Goal: find the biaxial strain in the (110) plane at which the strain normal to the plane of AlPd (CsCl type) reaches -0.4 %, within 0.1 %. Calculated with PBEsol in SIESTA 5.4.2. Settings are limited to -1, -0.5, +0.5 and +1 %. Other values cannot be run.

At -0.5 % the value is 0.4 %. +0.5 % is next, because a crystal that is stretched in a plane usually gets thinner across it and the value so far is too high. It gives -0.4 %. Close enough to -0.4 %. Search done after two runs.